Which of the crystals of space group R3 that contain oxygen has the wanted longitudinal speed of sound

Which of 11 crystals of space group R3 that contain oxygen has a longitudinal speed of sound of 7.458 km/s, within 0.100 km/s? The longitudinal speed of sound is calculated for one candidate at a time. The calculations use SevenNet-0 in SevenNet 0.13.0.

The table below shows the mean nearest-neighbour distance for each candidate. These values come from earlier calculations.

```
candidate       mean nearest-neighbour distance (Å)
ScTiBi2O6                                     2.090
Ba3Mg2CdB3O9F3                                1.776
KNaSb2O6                                      2.109
Mg2ZrTiO6                                     2.011
ScAl3O6                                       1.898
Al2GaInO6                                     1.922
LuAl2GaO6                                     1.932
GaBi3O6                                       2.137
ScAlSnPbO6                                    2.046
BaCaScNbO6                                    2.140
LuScAlInO6                                    2.011
```

For crystals of space group R3 that contain oxygen, earlier results link two properties. When the mean nearest-neighbour distance is larger, the longitudinal speed of sound is mostly lower. The search follows this trend.

1. ScAlSnPbO6 is calculated first. The result is 5.656 km/s.
2. The result is below the target. A crystal with a smaller mean nearest-neighbour distance is needed. LuAl2GaO6 has a mean nearest-neighbour distance of 1.932 Å, and it gives 6.738 km/s.
3. Draw a straight line through the last two results. It reaches the target near a mean nearest-neighbour distance of 1.856 Å. The closest remaining candidate is ScAl3O6, with 1.898 Å. Its result is 9.413 km/s.
4. The last two results define a straight line. That line meets the target at a mean nearest-neighbour distance near 1.923 Å. So Al2GaInO6 is next, at 1.922 Å. It yields 7.426 km/s.

This crystal meets the target of 7.458 km/s. The search is complete.